The isotropic strain is sought at which the volume per atom of Sb (R-3m) comes to 33.8 Å³ (tolerance 0.3 Å³). Method: r2SCAN+rVV10 in the unnamed code. Runs are possible only at -4.72, -4.36, -1.2, 0, +0.43, +0.47, +1.12, +2.43, +2.83 and +3.51 %.

A first run at 0 % yields 30.7 Å³. The value is too low. Since a stretched lattice has more volume per atom, the next setting is +1.12 %, which gives 31.7 Å³. Drawing a straight line through the last two results gives roughly +3.472 %. The closest setting, +3.51 %, yields 34.0 Å³. The answer is +3.51 %, where the value is 34.0 Å³, found in three runs.

The runs are listed below in the order in which they were made.

```
strain (%)  volume per atom (Å³)
0                           30.7
1.12                        31.7
3.51                        34.0
```